Among 11 single layers, the one with an electron affinity of 4.25 eV, within 0.10 eV, was sought. The electron affinity was calculated for one candidate at a time at the revPBE+D3(BJ) level with VASP.

Values of the band gap are available from earlier calculations for all candidates and are collected in the following table.

```
candidate  band gap (eV)
BiSbTeSe2           0.99
AlN                 2.95
Sb2TeSe2            0.93
GaSe                2.18
BN                  4.62
AlB2N3              3.81
PbI2                2.71
Si2CO2              2.75
Sb2PICl2            1.04
Bi2PICl2            1.24
Al2BN3              3.26
```

Among single layers, a larger band gap has been found in earlier results to go mostly with a smaller electron affinity, and the selection was guided accordingly.

Initially, PbI2 was calculated, and its electron affinity was found to be 3.52 eV. The value being below the target, the next candidate was GaSe, which has a smaller band gap (2.18 eV). It gave 3.58 eV. Since the value fell short of the target, Bi2PICl2, with a smaller band gap of 1.24 eV, was calculated next, yielding 3.76 eV. The result lay below the target. Accordingly, a candidate with a smaller band gap was selected, namely Sb2TeSe2 (0.93 eV), which gave 4.34 eV. With this value, the crystal sought was found, and no further candidates were examined.